The transverse strain of Li3N (P6_3/mmc) should come to 0.62 %, within 0.07 %. The strain along [1-100] under uniaxial stress that achieves this is sought with PBE+D4 in VASP 6.6.1. The available settings are -3, -1.5, +1.5 and +3 %, and nothing in between can be run.

A first calculation at -1.5 % returns 0.33 %.

Current value: too low. It is known that a crystal that is stretched in one direction usually shrinks across it. Accordingly, -3 % comes next and gives 0.64 %.

That is within the tolerance of the target, so the search ends.

Between the runs, exactly 0.62 % would fall near -2.90 %.